Target: an in-plane stress of −1.670 GPa ± 0.300 GPa for CaIn2 (P6_3/mmc), by adjusting the biaxial strain in the (0001) plane. Calculations: PBEsol, GPAW. Only the settings -2.4, -1.2, +1.2 and +2.4 % are available for runs.

Starting at −2.4 %, the result is −3.410 GPa.
The value so far is too low. Since more stretching needs more tensile stress, the next setting is +1.2 %, which gives 1.362 GPa.
A straight line through the two latest runs hits the target near −1.1 %, so the next run is at −1.2 %. It gives −1.578 GPa.
With this result inside the tolerance, the search is complete.